You wanted to know what pressure brings the maximum atomic spin moment of MnTe (NiAs type) to 3.660 μB, give or take 0.009 μB. I ran PBEsol calculations in VASP 6.6.1 to find out. Bear in mind that the only settings available for runs are 0, 0.5, 1 and 2 GPa.

To begin with I did a run at 0.5 GPa and got 3.702 μB. Too high, then, though from one point there's no telling which way to go. I therefore did a second run at 0 GPa, which came out at 3.745 μB. Fitting a straight line to the last two runs points to about 0.99 GPa. The run at 1 GPa, as close to that as the settings allow, gave 3.658 μB. That falls within the tolerance, so no further runs were needed.

For reference, here are all the runs described above, in the order I did them.

| pressure (GPa) | max. spin moment of an atom (μB) |
|---|---|
| 0.5 | 3.702 |
| 0 | 3.745 |
| 1 | 3.658 |